For Al4Ga3As6P (Cm), the biaxial strain in the (100) plane is to be found at which the strain normal to the plane comes to 0.76 % ± 0.10 %. Each setting is calculated with GFN1-xTB in tblite. The possible settings for a run are limited to -2, -1, +1 and +2 %, so the answer has to be found among these values.

Starting at +1 %, the result is −0.65 %. The present result is too low, and a crystal that is stretched in a plane usually gets thinner across it. This points to −2 % as the next setting. There the value comes out at 1.48 %. A straight line through the last two runs reaches the target at about −1.0 %. The nearest available setting is −1 %, which gives 0.72 %. That is within the tolerance, and no further run is needed.